At which share of Te replaced by Se does the lattice parameter a of Ga2TeS (single layer) reach 3.844 Å, within 0.008 Å? To answer this, we ran PBEsol calculations in GPAW. The available runs cover 0, 33.3, 66.7 and 100 %, and nothing in between or beyond.

At 100 %, the first result is 3.681 Å. At the end of the range, the first run gave a value that is too low. That leaves settings on one side only. Next is 66.7 %, which gives 3.731 Å. That moved toward the target but fell short, so we continue to 0 % and get 3.843 Å. That counts as a match for the target, and the search ends here after three runs.